Which of the crystals that contain phosphorus has the wanted Young's modulus

Here we look for a crystal among 16 crystals that contain phosphorus with a Young's modulus of 169.41 GPa, within 9.00 GPa, calculating the Young's modulus with r2SCAN+D3(BJ)-ATM in the unnamed plane-wave code candidate by candidate.

The formation energy of each candidate comes from earlier calculations and is collected in the following table.

```
candidate            formation energy (eV/atom)
Al2InSbP2 (P3m1)                        -0.4138
In2SbP (P-4m2)                          -0.2341
Al3AsP2 (P3m1)                          -0.6844
TaPO4 (Cmcm)                            -2.3604
NbPO4 (Cmcm)                            -2.4162
Al6As5P (P31m)                          -0.6231
Al2PN (R3m)                             -0.8109
Al3AsP2 (Cmc2_1)                        -0.6840
AlGa2As2P (P3m1)                        -0.5191
GaBPN (P3m1)                            -0.5273
AsPO4 (Cmcm)                            -1.6854
Al2In2SbAsP2 (Pmm2)                     -0.3992
In4SbP3 (P-43m)                         -0.2839
InBPN (P3m1)                            -0.2632
AlBPN (P3m1)                            -0.8943
Al3As2P (Cmc2_1)                        -0.6433
```

Earlier results for crystals that contain phosphorus show that those with a higher formation energy mostly have a lower Young's modulus, which helps guide the choice.

First up is Al2In2SbAsP2, with a result of 91.48 GPa. To bring the value up, a crystal with a lower formation energy is needed. AlBPN, with a formation energy of -0.8943 eV/atom, gives 308.18 GPa. A straight line through the last two results puts the target at a formation energy of about -0.5772 eV/atom. Of the candidates left, Al6As5P comes nearest, at -0.6231 eV/atom, and gives 113.43 GPa. A linear estimate based on the last two results gives a formation energy of about -0.7011 eV/atom. Since Al3AsP2 (P3m1) is nearest among those left, at -0.6844 eV/atom, it is calculated next and gives 124.89 GPa. That is too low, so the next candidate has a lower formation energy: Al2PN, with -0.8109 eV/atom. It gives 171.08 GPa. The result falls within the tolerance, so this crystal is the answer and no more candidates need checking.